The biaxial strain in the (10-10) plane is sought at which SiC (wurtzite) has a density of 3.326 g/cm³, within 0.006 g/cm³, using calculations with PET-OMat-S+D3(BJ) in UPET. Calculations are available only at -2.25, -1.5, -0.75 and 0 %.

A first calculation at 0 % gives 3.240 g/cm³. Since stretching a crystal usually lowers its density and the present value is too low, -0.75 % is the natural next setting. It yields 3.282 g/cm³. A linear estimate from the last two runs puts the target near -1.54 %. The closest setting available is -1.5 %, which gives 3.324 g/cm³. This lies within the tolerance, and the search ends after three runs.

All runs are collected in the table below, in chronological order.

```
strain (%)  density (g/cm³)
0                     3.240
-0.75                 3.282
-1.5                  3.324
```